We want to find, among 10 crystals that contain silver, one whose density is 7.14 g/cm³ to within 0.20 g/cm³. Each candidate is calculated in turn with r2SCAN in VASP.

We already have the mean atomic mass for all candidates, and it is listed here.

```
candidate	structure	mean atomic mass (u)
Ag3AsO3	R3c	63.79
AlCuAg2	Pmm2	76.57
Li8Ag4Bi3Sb	P-43m	77.23
AgPbAsS3	P2_1/c	81.03
CuAgAu2Sn2	Immm	133.80
Ga3Ag2Sn	C2/m	90.60
AlAgS2	R-3m	49.74
AgSn	WC type	113.29
RbIn2AgBr8	P-1	88.52
Y3Mg3AgAu2	Amm2	93.49
```

Earlier results for crystals that contain silver show that those with a higher mean atomic mass mostly have a higher density, and this guides which candidate to try next.

1. The search begins with AgPbAsS3, at 5.70 g/cm³.
2. Because the result is too low, we choose Y3Mg3AgAu2 next, whose mean atomic mass of 93.49 u is higher. Its value is 6.86 g/cm³.
3. Below target. The next choice is AgSn, with a higher mean atomic mass of 113.29 u. Its result is 8.48 g/cm³.

The search ends here without a match. Going by the results so far and the rule that guided the search, the crystal we are after should have a mean atomic mass between 93.49 u and 113.29 u, but none of the candidates we have not yet tried falls in that range. The closest result came from Y3Mg3AgAu2, at 6.86 g/cm³.